For ZrSeS (single layer), the biaxial strain in its plane was sought at which the band gap equals 1.67 eV to within 0.01 eV, using GPAW with HSE06@PBE. The crystal structures used here had previously been relaxed with PBEsol. Of all conceivable settings, runs are possible only at 0, +0.5, +1 and +2 %.

The first run, at 0 %, gave 1.52 eV.

The first run was made at the extreme end of the available settings, and its result was too low. Only settings on one side therefore remain, and +1 % was taken next. It gave 1.67 eV. This lies within the tolerance, and the search was completed.